# Selecting from crystals of two elements by band gap

Our task is to find, among 14 crystals of two elements, a crystal whose band gap is 2.17 eV, within 0.09 eV. Each candidate is calculated in turn with PBEsol+D3(BJ), using GPAW. The atomic positions and cell shapes come from an earlier relaxation with PBEsol. For every candidate the mean atomic mass is known beforehand, and we list it below.

```
candidate	mean atomic mass (u)
ZnS (P6_3mc)	48.72
BSb (zinc blende)	66.28
RbSb2 (cubic Laves)	109.66
LiC (P6_3/mmc)	9.48
Ga2O3 (C2/m)	37.49
SiO2 (fluorite)	20.03
InSb (C2/m)	118.29
Ga2S3 (R-3c)	47.13
Ag3Sb (Pmm2)	111.34
Cu2O (Pn-3m)	47.70
B6As (R-3m)	19.97
ZnO (rock salt)	40.69
LaCd4 (I4/mmm)	117.71
CdS (zinc blende)	72.23
```

For crystals of two elements, earlier results suggest that mean atomic mass and band gap mostly move in opposite directions. A candidate with a higher mean atomic mass is therefore likely to have a smaller band gap, and we choose accordingly. We begin with Ag3Sb, for which the calculation gives 0.00 eV. This is too low, so we turn to a crystal with a lower mean atomic mass: B6As, whose mean atomic mass is 19.97 u. It gives 2.62 eV. Joining the last two results by a straight line, we expect the target at a mean atomic mass near 35.66 u. The closest remaining candidate is Ga2O3 (37.49 u), which gives 2.21 eV. The search is finished, since this crystal comes close enough to 2.17 eV. It took three runs.